Which biaxial strain in the (10-10) plane gives NbN (WC type) a mean nearest-neighbour distance of 2.212 Å, within 0.002 Å? Calculations with PET-OMat-S, carried out in UPET, settle this. Runs can be carried out at -2.4, -1.6, -0.8 and 0 %, and at no other setting.

The initial run is made at -1.6 % and gives 2.222 Å. So far the value is too high. The relevant fact is that stretching a crystal usually moves its atoms apart. Accordingly, -2.4 % is tried next. Its result is 2.211 Å. This meets the target of 2.212 Å within the tolerance. Two runs were needed in total.